### The pressure required for a chosen maximum atomic spin moment in FeNi (P4/mmm)

The task is to find the pressure that puts the maximum atomic spin moment of FeNi (P4/mmm) at 2.413 μB, with a tolerance of 0.007 μB. We calculate with PBE, using FLEUR. Structure relaxation was done separately, with PBEsol. The available settings are 0, 5, 10 and 15 GPa. There are no runs at any other setting.

First run, at 0 GPa: 2.564 μB. We started at one end of the settings and landed too high. So the search continues on the only side left, with 10 GPa, giving 2.462 μB. On a straight line through the last two results, the target sits at about 14.8 GPa. At 15 GPa, the nearest setting, we get 2.414 μB. That is close enough to 2.413 μB, within the tolerance, so the search ends after three runs.